This entry tracks the search for the biaxial strain in the (0001) plane that brings the minimum direct gap of ScAuO2 (P6_3/mmc) to 1.86 eV, within 0.01 eV, using PBEsol calculations in Quantum ESPRESSO. We only have calculations at -1.5, 0, +1.5 and +3 %, so those are the settings to choose from.

The first run, at 0 %, gives 1.93 eV. This is too high. A single run can't tell us which way to move, so the next run is at -1.5 %, giving 1.86 eV. It is within the tolerance, so the search is done after two runs.